**Reaching a target mean nearest-neighbour distance in Na4SnO3 (Cc) by adjusting the biaxial strain in the (100) plane**

The target is a mean nearest-neighbour distance of 2.156 Å for Na4SnO3 (Cc), with a tolerance of 0.001 Å. Runs with r2SCAN in VASP are made at different values of the biaxial strain in the (100) plane until it is met. No settings other than -2.4, -1.6, -0.8 and 0 % can be run.

The initial run is made at 0 % and gives 2.166 Å. So far the value is too high. The relevant fact is that stretching a crystal usually moves its atoms apart. Accordingly, -0.8 % is tried next. Its result is 2.161 Å.

A linear estimate based on the two most recent runs gives about -1.60 %. The nearest setting available is -1.6 %, and the result there is 2.157 Å. With this value the target is reached within the tolerance. The search is complete.

Table 1 gathers the runs described in this section. Each row corresponds to one run, in the order performed.

<table>
<tr><th>strain (%)</th><th>mean nearest-neighbour distance (Å)</th></tr>
<tr><td>0</td><td>2.166</td></tr>
<tr><td>-0.8</td><td>2.161</td></tr>
<tr><td>-1.6</td><td>2.157</td></tr>
</table>